We want to find the biaxial strain in the (0001) plane at which V3Sb2 (R-3m) has a density of states near the Fermi level of 0.818 states/eV per atom, to within 0.006 states/eV per atom. The calculations are done with PBEsol in SIESTA 5.4.2. The calculations used structures that had first been relaxed with r2SCAN. No settings other than -2, -1, 0, +1 and +2 % can be used for a run.

Run 1 is made at 0 %. Result: 0.852 states/eV per atom.

This is too high, and one point alone does not tell us which way to move. The second run, at -2 %, gives 0.796 states/eV per atom.

Drawing a straight line through the last two results, we expect the target near -1.2 %. The closest setting we can use is -1 %. It gives 0.822 states/eV per atom.

This lies within the tolerance around the target of 0.818 states/eV per atom, so the search ends after three runs.

Below, the runs described in this section are listed in the order in which they were done.

```
strain (%),DOS within 0.2 eV of the Fermi level (states/eV per atom)
0,0.852
-2,0.796
-1,0.822
```